# Crystals that contain fluorine screened for a target density

The task is to find a crystal among 13 crystals that contain fluorine whose density is 11.81 g/cm³. A deviation of 0.30 g/cm³ is allowed. We calculate one candidate after another with PBE+D3(BJ) in VASP 6.6.1.

We already have the mean atomic mass of each candidate. The table shows these values.

\begin{tabular}{lrr}
\hline
candidate & structure & mean atomic mass (u) \\
\hline
La2Bi2S4OF & P-4m2 & 85.90 \\
CaF4 & Im-3m & 23.21 \\
SiH8N2F6 & Fm-3m & 10.48 \\
AgH8O4F & P1 & 14.21 \\
C4F & Cmmm & 13.41 \\
Na2F & P3m1 & 21.66 \\
CaLiF3 & cubic perovskite & 20.80 \\
CdF2 & R-3m & 50.14 \\
WF & R3m & 101.42 \\
BiF3 & Fm-3m & 66.49 \\
MgF2 & rutile & 20.77 \\
OF3 & Im-3m & 18.25 \\
BaMgPF & P4/nmm & 52.90 \\
\hline
\end{tabular}

Among crystals that contain fluorine, a higher mean atomic mass mostly goes with a higher density. This is known from earlier results. It guides the choice of candidates. The first calculation is for BiF3. It gives 9.32 g/cm³. The last result is too low. We therefore try La2Bi2S4OF, whose mean atomic mass of 85.90 u is higher. This gives 6.62 g/cm³. The result for La2Bi2S4OF moved away from the target. This goes against the rule of thumb. So the mean atomic mass is not all that counts. We continue the search. We are below the target. Next is WF, with a higher mean atomic mass of 101.42 u. Its result is 11.65 g/cm³. The tolerance is met. We have found the crystal we were looking for.